Band gap of LiLuRhSb (F-43m) as a function of share of Li replaced by Na

Using VASP with TASK, we search for the share of Li replaced by Na that brings the band gap of LiLuRhSb (F-43m) to 0.852 eV within 0.020 eV. All crystal structures had been relaxed with r2SCAN prior to these calculations. Calculations are available only at 0, 33.3, 66.7 and 100 %.

The first run, at 33.3 %, gives 0.810 eV. The result lies below the target. To find the direction, we calculate at 0 % and obtain 0.859 eV. This is within tolerance, and the search ends.